Finding the share of Y replaced by Sc that gives YS (rock salt) the wanted shear modulus

For YS (rock salt), the shear modulus should come to 47.0 GPa, within 0.9 GPa, and the task is to find the share of Y replaced by Sc that does this. Calculations are made with PET-OMAD-S in UPET. For reference, the settings that can be run are 0, 25, 50, 75 and 100 %. Values in between cannot be computed directly.

The first run, at 25 %, gives 43.5 GPa.

The result lies below the target, and the direction is not yet known. A run at 50 % gives 46.4 GPa. The target of 47.0 GPa is now met within the tolerance, so the search ends after two runs.